At which strain along [110] under uniaxial stress does the maximum zone-centre phonon frequency without LO shift of Sc3AlN4 (P4/mmm) reach 778.6 cm⁻¹, within 0.8 cm⁻¹? Calculations with PET-OMAD-S+D3(BJ) in UPET answer the question. Calculations are available only at -2.4, -1.2, 0, +1.2 and +2.4 %.

The first run, at 0 %, gives 776.5 cm⁻¹. That is too low. To find out which way the value moves, a second run is made at -1.2 %, and it gives 769.9 cm⁻¹.

The last step led away from the target, so +1.2 %, on the opposite side, comes next. It gives 780.5 cm⁻¹. No available setting meets the target of 778.6 cm⁻¹. Its value lies between the results for the neighbouring settings 0 % and +1.2 %, but both miss the tolerance. The nearest is +1.2 %, at 780.5 cm⁻¹, and a linear interpolation places the target at about +0.6 %.